Which of the crystals that contain molybdenum has the formation energy we want?

Which of 11 crystals that contain molybdenum has a formation energy of −0.540 eV/atom, within 0.040 eV/atom? Calculations with r2SCAN+rVV10 in VASP 6.6.1, one candidate at a time, can find out. Each candidate comes with a known mean atomic mass, shown in the following table.

```
candidate         mean atomic mass (u)
ReW2MoSe8 (Pmm2)                 106.8
HfMoTeS3 (P3m1)                   83.0
TaVMo (P3m1)                     109.3
MoSnTe4 (P2/m)                   120.8
MoSnS4 (P3m1)                     57.1
TiMo2S6 (P-31m)                   48.0
MoSnSe2S2 (Pm)                    72.8
VMoP2Cl2 (P-6m2)                  46.6
NbMoSe3S (P3m1)                   76.3
ZnMoO4 (C2/c)                     37.6
TaMoN (P4/nmm)                    97.0
```

Guided by earlier results for crystals that contain molybdenum, the search relies on the finding that those with a higher mean atomic mass mostly show a higher formation energy. The search starts with NbMoSe3S, which gives −0.924 eV/atom. Since the value is below the target, ReW2MoSe8 follows, its mean atomic mass of 106.8 u being higher. It returns −0.530 eV/atom. That matches the target of −0.540 eV/atom, so this crystal is the one sought.